Using VASP with PBEsol, we search for the pressure at which Si3SnO8 (C2/m) has a mean nearest-neighbour distance of 1.791 Å, to within 0.001 Å. Runs can be done at 0, 3, 6 and 9 GPa, but not at any setting in between or beyond.

A first calculation at 0 GPa yields 1.808 Å. The current result is too high. Given that pressure usually brings the atoms closer together, the setting 3 GPa is the sensible next step, and it yields 1.803 Å. From a straight line through the two latest results, the target should be reached at about 10.2 GPa. Running at 9 GPa, the nearest option, gives 1.791 Å. That is close enough to the target of 1.791 Å, so the search ends after three runs.